# The maximum zone-centre phonon frequency without LO shift as a selection criterion for crystals that contain tellurium

This experiment searches 11 crystals that contain tellurium for a maximum zone-centre phonon frequency without LO shift of 156.0 cm⁻¹, allowing 7.0 cm⁻¹ either way. Each candidate is calculated separately with PW91, using SIESTA. The following table lists the candidates with their mean atomic mass, which is known beforehand.

```
candidate  structure  mean atomic mass (u)
HgCdTe2         P3m1                   142
HgTe          P3_121                   164
Cd4PTe2Br       Pmm2                   102
Mg2TeS         P-4m2                    52
ZnTe        wurtzite                    96
CdHgTeS         P3m1                   118
KLiTe2      P6_3/mmc                    75
MgCdTeS         P3m1                    74
Zn2TeSe         P3m1                    84
Cd2TeS         P-4m2                    96
Mg3TeSeS        P3m1                    52
```

Among crystals that contain tellurium, a higher mean atomic mass has mostly gone together with a lower maximum zone-centre phonon frequency without LO shift in earlier results. The search uses this as a guide. The first candidate is Zn2TeSe, with a maximum zone-centre phonon frequency without LO shift of 210.9 cm⁻¹. The result lies above the target, which points to a higher mean atomic mass. The next candidate is CdHgTeS, with 118 u, and it gives 248.8 cm⁻¹. The result for CdHgTeS moved away from the target, against the rule of thumb, so the mean atomic mass is not all that counts. The search continues. Because the last result exceeds the target, HgTe is taken next for its higher mean atomic mass of 164 u. Its result is 158.6 cm⁻¹. With this the search is complete. This crystal meets the target of 156.0 cm⁻¹ within the tolerance.